Among 13 crystals with the wurtzite structure, the aim is a cohesive energy of 4.9 eV/atom within 0.1 eV/atom. Candidates are calculated one after another with RPA@HF in VASP 6.6.1. Before these calculations, all structures had been relaxed with r2SCAN. Known values of mean atomic mass for all candidates:

\begin{tabular}{lr}
\hline
candidate & mean atomic mass (u) \\
\hline
BeO & 12.5 \\
GaN & 41.9 \\
BSb & 66.3 \\
GaAs & 72.3 \\
BAs & 42.9 \\
MgO & 20.2 \\
AlN & 20.5 \\
AlP & 29.0 \\
AlSb & 74.4 \\
BP & 20.9 \\
GaP & 50.3 \\
AlAs & 51.0 \\
MgSe & 51.6 \\
\hline
\end{tabular}

In earlier results for crystals with the wurtzite structure, those with a higher mean atomic mass were mostly the ones with a lower cohesive energy. This is used to pick the next candidate. For BAs, the first candidate, the result is 4.3 eV/atom. Since the result is too low, the next candidate has a lower mean atomic mass. AlP, with 29.0 u, gives 4.0 eV/atom. With AlP, the result moved away from the target, so factors other than the mean atomic mass play a part. The search goes on. For BeO, chosen for its lower mean atomic mass of 12.5 u after a result that was too low, the calculation gives 6.0 eV/atom. From a linear estimate through the last two results, the target lies near a mean atomic mass of 21.6 u. The closest remaining candidate is BP, at 20.9 u, which gives 4.9 eV/atom. The target of 4.9 eV/atom is met within the tolerance by this crystal, and no further candidates are needed.